This search looked for the biaxial strain in the (0001) plane that gave WMo3Se4S4 (P3m1) an in-plane stress of 2.74 GPa, within 0.60 GPa. The in-plane stress was calculated with PBE+D3(BJ), using VASP. Calculations could be done only for the settings -2.4, -1.2, +1.2 and +2.4 %, and no values between or beyond these were available.

At -1.2 %, the first calculation gave -3.19 GPa.

At this point the value was too low. From physics, more stretching needs more tensile stress. Following this, +2.4 % was run next and gave 5.60 GPa.

A linear estimate from the last two runs put the target at about +1.2 %. The closest setting available was +1.2 %, and the run there gave 2.92 GPa.

Since this lay within the tolerance, no further runs were needed, and three runs had been made in total.